This search looks for the share of S replaced by Se that gives ZrHf3S8 (single layer) a mean nearest-neighbour distance of 2.62 Å, to within 0.01 Å. Each run is a rev-vdW-DF2 calculation in CP2K. Runs can be made at 0, 12.5, 62.5, 75 and 100 % only.

At 12.5 %, the first result is 2.55 Å. This lies below the target. To find the direction, a run at 0 % follows. It yields 2.54 Å. The step went the wrong way. At 75 %, on the other side, the value is 2.63 Å. The value is within the tolerance of the target, so the search stopped. Exactly 2.62 Å would lie at about 67.2 %, interpolated between the runs.